We screen 12 crystals of three elements for a volume per atom of 28.56 Å³, within 0.80 Å³, calculating one candidate after another with rev-vdW-DF2 in CP2K.

Each candidate's mean atomic mass is already available, as listed below.

| candidate | structure | mean atomic mass (u) |
|---|---|---|
| ZnSnP2 | I-42d | 62 |
| CaZn2P2 | P-3m1 | 47 |
| In2BP3 | I-4m2 | 56 |
| RbNb2O5 | Cmmm | 44 |
| NaSrAs | P-62m | 62 |
| SrBrCl | Cmmm | 68 |
| AlGa2P3 | P3m1 | 43 |
| LaSn2Pb | P4/mmm | 146 |
| RbNbO3 | Amm2 | 45 |
| SrSnO3 | Imma | 51 |
| GaInSb2 | P-4m2 | 107 |
| AlIn4As5 | R3m | 86 |

The choice is guided by earlier results for crystals of three elements: where the mean atomic mass is higher, the volume per atom is mostly larger as well.

1. The first candidate is LaSn2Pb, with a volume per atom of 29.82 Å³.
2. The result is too high. Next is GaInSb2, whose mean atomic mass is lower (107 u), giving 33.31 Å³.
3. The result for GaInSb2 moved away from the target, against the rule of thumb, so the mean atomic mass does not decide alone. The search continues. Since the value exceeds the target, AlIn4As5 follows, with a lower mean atomic mass (86 u) and a result of 28.34 Å³.

The result is within tolerance, and the search ends with this crystal after three runs.